We want the minimum direct gap of AlGaO3 (R-3) to come to 4.16 eV, give or take 0.03 eV, by changing the biaxial strain in the (0001) plane. Each run is a calculation with PBE in Quantum ESPRESSO. Only the following settings are available for runs: -1.5, -0.75, 0, +0.75 and +1.5 %.

At 0 %, the starting point, the result is 3.92 eV.

The value is below the target. With only one run we do not yet know the direction, so we try -0.75 % and obtain 4.06 eV.

If the value changes linearly, the target lies at about -1.29 %. So we take -1.5 %, the nearest setting, and find 4.14 eV.

This result is close enough to the target of 4.16 eV, and we stop here after three runs.